The question is which of 12 point defects in crystals that contain selenium has a change in volume per atom of -0.99 %, within 0.10 %. We calculate the change in volume per atom for one candidate at a time, with SevenNet-0 in SevenNet. Earlier calculations already give the distance to the site's neighbours for every candidate. These values are collected in the following table.

```
candidate,crystal structure,defect,mean distance to neighbours (Å)
ZnHgTeSe,R3m,"Bi-doped, cell of 28 atoms",2.8146
Mg2TeSe,Pmn2_1,"As-doped, cell of 32 atoms",2.5688
ZnCd5SeS5,P3m1,"Cu-doped, cell of 48 atoms",2.3588
Cd3TeSeS,P3m1,16.7% I,3.0558
Mg3Se2S,P-3m1,16.7% Al,2.6237
ZnSe,wurtzite,"Pd-doped, cell of 36 atoms",2.4806
InCuSe2,I-42d,"S-doped, cell of 32 atoms",2.4257
Zn3CdSeS3,P3m1,"Al-doped, +3% biaxial strain in the (0001) plane, cell of 32 atoms",2.3235
NaBiSeS,R3m,"Zn-doped, cell of 28 atoms",2.8490
MgCdSeS,P3m1,"Al-doped, cell of 36 atoms",2.4070
SrAgSeF,P4/nmm,12.5% As,2.6832
Mg4ZnHgSe2S4,Cm,"Bi-doped, cell of 24 atoms",2.7577
```

Earlier results for point defects in crystals that contain selenium show that those with a larger distance to the site's neighbours mostly have a larger change in volume per atom. This guides the choice of the next candidate.

We begin with Cu-doped ZnCd5SeS5. Result: -1.43 %. That is too low, so a crystal with a larger distance to the site's neighbours is next: S-doped InCuSe2, with a distance to the site's neighbours of 2.4257 Å. It gives -1.00 %. That meets the target of -0.99 %, so the search stops with this crystal.